### The mean nearest-neighbour distance of crystals that contain selenium and the selection of a candidate

The search covered 9 crystals that contain selenium, and the aim was a mean nearest-neighbour distance of 1.99 Å, within 0.03 Å. The mean nearest-neighbour distance was obtained for each candidate in turn with PBEsol in VASP. The table below lists the mean atomic mass of the candidates, which was known before the search began.

| candidate | mean atomic mass (u) |
|---|---|
| Cd6SeS5 (P3m1) | 76.1 |
| Mg4TeSeS2 (P-4m2) | 46.0 |
| Mg3Hg2Se5 (I-4m2) | 86.9 |
| InAuSe2 (R-3m) | 117.4 |
| OsSbSe (P2_1/c) | 130.3 |
| Sn4Se5S3 (P1) | 80.5 |
| Ba2CuMoSe6 (I4/m) | 90.8 |
| KInH2Se2 (Pm) | 52.3 |
| WSeO6 (P2_1) | 44.9 |

Previous results had indicated that, among crystals that contain selenium, a higher mean atomic mass usually meant a larger mean nearest-neighbour distance, and candidates were chosen with this in view. For Mg3Hg2Se5, the first candidate, the mean nearest-neighbour distance was 2.60 Å. Too high a value led to WSeO6, whose mean atomic mass of 44.9 u was lower. The calculation gave 1.73 Å. A straight line through the last two results put the target at a mean atomic mass of about 57.5 u. Of the candidates left, KInH2Se2 came nearest, at 52.3 u, and it gave 2.00 Å. This crystal matched the target, and the search was complete after three runs.